Finding the strain along [0001] under uniaxial stress that gives Al2GaAs2P (P3m1) a chosen mean nearest-neighbour distance

For Al2GaAs2P (P3m1), the mean nearest-neighbour distance should reach 2.410 Å, within 0.001 Å. The task is to find the strain along [0001] under uniaxial stress at which this happens. Each run is an r2SCAN calculation in VASP. Runs are possible only at the following settings: -1.5, -0.75, 0, +0.75 and +1.5 %.

At +1.5 %, the first run gives 2.418 Å. So far the result is too high. Since stretching a crystal usually moves its atoms apart, the next setting should be 0 %. The run with 0 % gives 2.410 Å. The target of 2.410 Å is met within the tolerance. The search took two runs.